# Determination of the biaxial strain in the (001) plane at which CdHg2Te3 (Imm2) attains a target in-plane stress

For CdHg2Te3 (Imm2), the biaxial strain in the (001) plane giving an in-plane stress of -1.38 GPa, with a tolerance of 0.10 GPa, was searched for. The calculations were carried out at the Stillinger-Weber level using LAMMPS. For this search, computations are limited to the settings -2.4, -1.2, +1.2 and +2.4 %.

The search was started at +1.2 %. The result was 0.62 GPa. A value that is too high has been obtained up to this point. Since more stretching needs more tensile stress, the setting -1.2 % is selected next, and the result is -0.65 GPa. According to a straight line through the last two runs, the target lies at about -2.6 %. The closest setting available, -2.4 %, gave -1.34 GPa. The target of -1.38 GPa is thus met within the tolerance, and the search is ended after three runs.